The aim is to find the biaxial strain in the (11-20) plane at which Al2GaInN4 (P3m1) has a minimum direct gap of 0.84 eV to within 0.01 eV. Each run is a PBE calculation in SIESTA 5.4.2. Before these calculations, the structures were relaxed with PBEsol. Calculations are available only at -1, 0, +1 and +2 %.

We start at 0 % and obtain 1.10 eV.

The value is above the target. To see the direction of change, the next run is at -1 %, which gives 1.11 eV.

That step moved away from the target. On the other side, +1 % gives 0.97 eV.

A straight line through the two latest results crosses the target at roughly +2.9 %. With +2 % as the nearest available setting, the run gives 0.84 eV.

With the result this close to 0.84 eV, within the tolerance, no further runs are needed. The search took four runs.